**Screening crystals of three elements by maximum zone-centre phonon frequency without LO shift**

The task is to find, among 10 crystals of three elements, one with a maximum zone-centre phonon frequency without LO shift of 142.6 cm⁻¹ within 10.0 cm⁻¹. Each candidate is calculated in turn with r2SCAN in the unnamed code. Known mean nearest-neighbour distances of the candidates, from earlier calculations, are listed below.

```
candidate         mean nearest-neighbour distance (Å)
Sn2Pb3Se5 (R-3m)                                3.049
Be4Se3O (P-43m)                                 1.946
Hg4Te3Se (P-4m2)                                2.791
Pb5SeS4 (C2/m)                                  2.986
VRuGe (P-6m2)                                   2.529
AgPdSn2 (P-3m1)                                 2.755
TiNbCu2 (Pmmm)                                  2.651
Sr3Si2P4 (C2/c)                                 2.521
ZrHfS4 (P-4m2)                                  2.530
LiAuS (Fddd)                                    2.393
```

Since earlier results for crystals of three elements mostly pair a larger mean nearest-neighbour distance with a lower maximum zone-centre phonon frequency without LO shift, this trend directs the search. Starting with VRuGe, the result is 292.4 cm⁻¹. Since the value is too high, the search moves to a larger mean nearest-neighbour distance. The choice is Hg4Te3Se (2.791 Å), which gives 146.6 cm⁻¹. That matches the target of 142.6 cm⁻¹, and the search stops after two runs.